**Screening indium-doped crystals by substitution energy**

We look for a crystal with a substitution energy of 2.749 eV, within 0.100 eV. There are 11 indium-doped crystals to choose from. Each candidate is calculated on its own, with PBEsol in VASP. Earlier calculations provide one more number per candidate, the change in volume per atom. See the table.

| candidate | crystal structure | defect | change in volume (%) |
|---|---|---|---|
| MgPb2Te2Se | P3m1 | In-doped, cell of 24 atoms | −0.994 |
| LaCu4Pd | R3m | In-doped, cell of 24 atoms | 2.261 |
| TiTaAl6 | Cmmm | In-doped, cell of 32 atoms | 1.380 |
| Mg3Sb2 | P-3m1 | In-doped, cell of 30 atoms | 0.779 |
| Hf3Si3N8 | C2 | In-doped, cell of 28 atoms | 4.589 |
| CoSi | P2_13 | In-doped, cell of 32 atoms | 2.847 |
| ScTaSi2O8 | I-4m2 | In-doped, cell of 36 atoms | 5.132 |
| Li2Cr3TeO8 | R-3m | In-doped, cell of 28 atoms | 3.637 |
| LiTaGeO5 | C2/c | In-doped, cell of 32 atoms | 2.594 |
| Zn2Sn3O8 | P6_3mc | In-doped, cell of 26 atoms | 4.207 |
| BaAl4 | I4/mmm | In-doped, −1.5% biaxial strain in the (001) plane, cell of 25 atoms | 0.633 |

Which candidate comes next? For indium-doped crystals, earlier results help. A larger change in volume per atom there mostly means a higher substitution energy. We start with In-doped BaAl4. Its substitution energy comes out as −0.060 eV. This falls short. We try In-doped CoSi, with a larger change in volume per atom of 2.847 %. It gives 2.792 eV. This value is close enough to 2.749 eV. We have found our crystal.